## Determination of the strain along [001] under uniaxial stress that gives SiO2 (C2/c) a prescribed band gap

For SiO2 (C2/c), the strain along [001] under uniaxial stress is sought at which the band gap equals 5.594 eV, within 0.006 eV. Calculations with PBEsol, carried out in Quantum ESPRESSO 7.5, provide the answer. It should be understood that results can be obtained solely at -1.6, -0.8, 0, +0.8 and +1.6 %.

The initial run is made at 0 %. It gives 5.686 eV.
Being too high, this value calls for a second run, since the direction of change cannot be inferred from one result. At -0.8 % the value is 5.699 eV.
The last step went in the wrong direction, so the next run is made on the other side, at +1.6 %. It gives 5.590 eV.
This result agrees with the target of 5.594 eV within the tolerance, and the search ends after three runs.
Interpolated between the runs, the exact target of 5.594 eV lies at approximately +1.533 %.

All runs discussed in this entry are summarised in the table below, in chronological order.

```json
[
  {"strain (%)": 0, "band gap (eV)": 5.686},
  {"strain (%)": -0.8, "band gap (eV)": 5.699},
  {"strain (%)": 1.6, "band gap (eV)": 5.590}
]
```